Finding the biaxial strain in the (11-20) plane that gives GeSiC2 (R3m) a chosen mean nearest-neighbour distance

Here we search for one setting. What biaxial strain in the (11-20) plane brings the mean nearest-neighbour distance of GeSiC2 (R3m) to 1.724 Å? We accept any result within 0.001 Å. The runs use SevenNet 0.13.0 with SevenNet-l3i5. The available settings are -3.6, -2.4, -1.2 and 0 %. No values in between can be computed here.

We begin with a run at 0 %. It returns 1.752 Å.

Physics tells us that stretching a crystal usually moves its atoms apart. The value is too high, so we step to −1.2 %. The result is 1.743 Å.

Fit a straight line to the last two points. The target falls at roughly −3.7 %. So we run at −3.6 %, the nearest setting. We get 1.724 Å.

That meets the tolerance. No further runs are needed.